Target: density of SiC (P6_3mc) equal to 3.13 g/cm³ within 0.01 g/cm³, varying biaxial strain in the (10-10) plane. Method PET-OMAD-S, code UPET 0.3.1. The setting can only take the values -0.8, 0, +0.8 and +1.6 %.

First run, at 0 %: 3.22 g/cm³. Current result: too high. Stretching a crystal usually lowers its density, so the correction points one way, and +0.8 % is the next run. It gives 3.18 g/cm³. Fitting a line through the last two results puts the target near +1.80 %. I ran the nearest setting, +1.6 %: 3.13 g/cm³. That is within the tolerance of the target, so the search stops here after three runs.